Calculations with LDA in SIESTA are run on 12 crystals that contain copper in turn. The aim is a mean nearest-neighbour distance of 2.830 Å. The tolerance is 0.030 Å.

The following table lists the mean atomic mass of the candidates, which is already known.

| candidate | structure | mean atomic mass (u) |
|---|---|---|
| Cu3PS4 | I-42m | 43.7 |
| YScCu2 | P4/mmm | 65.2 |
| CuBr | zinc blende | 71.7 |
| In4CuAg6Au | Cm | 113.9 |
| Cu2AuSn3 | C2/m | 113.4 |
| CdCu2O4 | I4_1/a | 43.4 |
| TaAl2Cu | P4/mmm | 74.6 |
| ZnCu2PbSe2S2 | Fmm2 | 77.7 |
| AlGaCu2Te4 | I-4 | 91.8 |
| Na2CuBr2Cl | P3m1 | 50.8 |
| CuMo | WC type | 79.7 |
| Al2CuAgS4 | I-4 | 44.2 |

Earlier results cover crystals that contain copper. They show that a higher mean atomic mass mostly comes with a larger mean nearest-neighbour distance. The workflow uses this to pick candidates.

The search starts with CuBr. The result is 2.401 Å. The target is higher than this result. The next choice is Cu2AuSn3, whose mean atomic mass is higher, at 113.4 u. It gives 2.614 Å. The result lies below the target. The search moves to a higher mean atomic mass. The next candidate is In4CuAg6Au, with 113.9 u. It yields 2.826 Å. The sought crystal has been found. No further candidates are checked.